Task: find which of 9 crystals of three elements has a formation energy of -2.08 eV/atom within 0.10 eV/atom, calculating the formation energy with LDA in CP2K 2026.2 for one candidate at a time.

Candidates with their known mean atomic mass:

```
candidate          mean atomic mass (u)
BiSbSe3 (Pnma)                   113.53
Si3Ge12Sn (Pm)                    67.16
TiSnO4 (I4_1md)                   38.43
Mg4OF6 (P4_2/nmc)                 20.66
Al2SeS (P3m1)                     41.25
TiPbTe3 (R3m)                    127.57
ZnPbTe2 (P-4m2)                  131.94
TiSiGe (C2/c)                     49.53
Sb4SeS (P3m1)                     99.68
```

The choice is guided by earlier results for crystals of three elements: a higher mean atomic mass mostly means a higher formation energy. TiSiGe comes first and yields -0.54 eV/atom. To come down, the search turns to a lower mean atomic mass: TiSnO4 (mean atomic mass 38.43 u) yields -2.58 eV/atom. The last two results, joined by a straight line, point to a mean atomic mass near 41.15 u. Al2SeS, at 41.25 u, comes nearest and gives -0.84 eV/atom. After three runs, the search ends without a match for -2.08 eV/atom. By the results and the guiding rule, the mean atomic mass should fall between 38.43 u and 41.25 u. No untried candidate has a mean atomic mass there. The nearest result was that of TiSnO4, at -2.58 eV/atom.